Screening of films with (11-20) faces for a target electron affinity

One of 11 films with (11-20) faces is to be identified whose electron affinity comes to 4.106 eV, within 0.070 eV. The candidates are calculated in turn with r2SCAN+rVV10 in VASP 6.6.1. The geometries on which these values rest were obtained by relaxation with r2SCAN.

Earlier calculations provide the band gap for all candidates. These values are collected below.

```
candidate        crystal structure                   film  band gap (eV)
Ga2AsN(11-20)                  R3m                  3.6 Å           2.36
InBP2(11-20)                   R3m                  5.4 Å           0.23
Mg2SeS(11-20)                    –  8 Å, S at the surface           3.68
MgBeHgS3(11-20)               P3m1                  5.8 Å           2.45
ZnSiN2(11-20)                 P3m1                  9.1 Å           1.37
SiSn(11-20)               wurtzite        6.3 Å, H-capped           2.21
MgSiN2(11-20)                 R-3m                  8.5 Å           2.87
SiGeSn(11-20)                 P3m1        6.2 Å, H-capped           1.58
CsLuS2(11-20)                 R-3m                  7.9 Å           2.84
MgTe(11-20)               wurtzite                  6.8 Å           3.23
Ge3Sn(11-20)                   R3m        8.3 Å, H-capped           1.02
```

The selection relies on a trend found earlier for films with (11-20) faces: a larger band gap mostly accompanies a smaller electron affinity. CsLuS2(11-20) is calculated first and gives 1.592 eV. The result falls short of the target. The next candidate is therefore InBP2(11-20), whose band gap is smaller at 0.23 eV. Its result is 4.091 eV. With this result the search among the crystals is complete, after two runs.